This part searches for a value of the strain along [010] under uniaxial stress that brings the volume per atom of Sc3AlO6 (Cm) to 11.070 Å³. Results within 0.010 Å³ count as a match. The method is PET-OMAD-S, and the program is UPET 0.3.1. The calculations can only be done at -1.6, -0.8, 0, +0.8 and +1.6 %.

The first run, at -0.8 %, gives 11.097 Å³.

So far the result is too high. Since stretching a crystal usually gives it more volume, the next setting should be -1.6 %. The run with -1.6 % gives 11.048 Å³.

The settings -1.6 % and -0.8 % are neighbours. The target of 11.070 Å³ lies between their results. Neither result is within the tolerance. The closest one is -1.6 %, with 11.048 Å³. A straight line between the two results reaches the target at about -1.24 %.